A value of the biaxial strain in the (0001) plane is sought for which Sc2Te2Se (R-3m) has a density of 4.866 g/cm³, within 0.008 g/cm³. The density is calculated with rVV10 using the unnamed plane-wave code. The available settings are restricted to 0, +0.8, +1.6 and +2.4 %.

A first calculation is made at 0 %, with the result 5.022 g/cm³. So far the value is too high. It is known that stretching a crystal usually lowers its density, and the search is therefore moved to +1.6 %, where 4.913 g/cm³ results. The last two runs, joined by a straight line, put the target at roughly +2.29 %. The run is made at +2.4 %, the nearest available setting, and gives 4.861 g/cm³. The tolerance is met, and no further runs are needed. In all, three runs were made.